# The maximum zone-centre phonon frequency without LO shift across crystals of space group P3m1 and how to hit a target

This section looks for a crystal among 11 crystals of space group P3m1 whose maximum zone-centre phonon frequency without LO shift is 795.59 cm⁻¹, give or take 20.00 cm⁻¹. Candidates are calculated one by one with PET-OMAD-S in UPET.

Each candidate's mean nearest-neighbour distance has been calculated before, and the values are gathered here.

```
candidate	mean nearest-neighbour distance (Å)
NbWC	2.14
TaV2RuCN3	2.08
Y2GaBN4	1.91
Ti3Al2W3C4	2.22
ZrNbWC3	2.22
ScAl3Ga2N6	1.92
NbVB	2.15
CaAl2GaAs	2.61
TiTaCN	2.19
Si3PbC4	1.92
Si7Sn	2.38
```

The choice is guided by earlier results for crystals of space group P3m1: those whose mean nearest-neighbour distance is larger mostly have a maximum zone-centre phonon frequency without LO shift that is lower. The search opens with Ti3Al2W3C4, and its maximum zone-centre phonon frequency without LO shift is 702.24 cm⁻¹. Since the result is below the target, the next candidate should have a smaller mean nearest-neighbour distance. We pick NbWC (2.14 Å), which gives 643.06 cm⁻¹. Against the rule of thumb, the result for NbWC moved away from the target, so the mean nearest-neighbour distance is clearly not all that counts. The search continues. Since the result is below the target, the next candidate should have a smaller mean nearest-neighbour distance. We pick ScAl3Ga2N6 (1.92 Å), which gives 802.90 cm⁻¹. So this crystal is the one sought, found in three runs.